We searched 9 crystals of space group P4/mmm for a bulk modulus of 224 GPa (tolerance 8 GPa), calculating one candidate after another with PET-OMAD-S in UPET 0.3.1.

Earlier calculations give the volume per atom of each candidate:

\begin{tabular}{lr}
\hline
candidate & volume per atom (Å³) \\
\hline
SrCaF4 & 14.57 \\
Sc2AsP & 18.99 \\
Cs2InAgI6 & 40.33 \\
BaPbF4 & 18.22 \\
BaSrTe2 & 39.21 \\
ZnAgPt6 & 14.89 \\
LiScPd2 & 15.15 \\
ZnAl7 & 16.02 \\
NbAlRu2 & 14.35 \\
\hline
\end{tabular}

For crystals of space group P4/mmm, earlier results show that a larger volume per atom mostly goes with a lower bulk modulus. The choice of candidate follows this.

We began with ZnAl7, which gives 76 GPa.

Below the target, hence a smaller volume per atom: SrCaF4, with 14.57 Å³, gives 78 GPa.

The result is below the target, so we moved to NbAlRu2, whose volume per atom is smaller at 14.35 Å³. It gives 222 GPa.

This crystal matches the target of 224 GPa, and the search stops.